This section seeks the biaxial strain in the (001) plane for which LaP (rock salt) attains an in-plane stress of −5.30 GPa, allowing a deviation of 0.40 GPa. The in-plane stress is calculated with PBE using VASP 6.6.1. Runs were possible at -2.4, -1.2, +1.2 and +2.4 % only, and the discussion below is confined to these settings.

A first run is made at +1.2 %, yielding 2.02 GPa.

At −1.2 %, the calculation gives −2.36 GPa. This setting was selected because the preceding value was too high and because more stretching needs more tensile stress.

From the last two runs, a linear estimate gives about −2.8 %. Of the available settings, −2.4 % lies closest, and it yields −5.10 GPa.

With this result, the target of −5.30 GPa is met within the tolerance, and the search concludes after three runs.